This section determines the biaxial strain in the (10-10) plane for which ZnS (P6_3mc) has an in-plane stress of 2.9 GPa, with a tolerance of 0.3 GPa. The calculations were done with VASP 6.6.1 at the r2SCAN level. Permitted settings for the runs: -2, -1, +1 and +2 %.

A first calculation at -2 % yields -2.9 GPa. More stretching needs more tensile stress, and the value so far is too low. The next run accordingly uses +1 % and yields 1.4 GPa. A linear estimate from the last two points puts the target near +2.0 %. The run at +2 %, the closest available setting, gives 2.8 GPa. This meets the target of 2.9 GPa within the tolerance, and the search stops here.

All runs are summarised below in the order of execution.

```
strain (%)  in-plane stress (GPa)
-2                           -2.9
1                             1.4
2                             2.8
```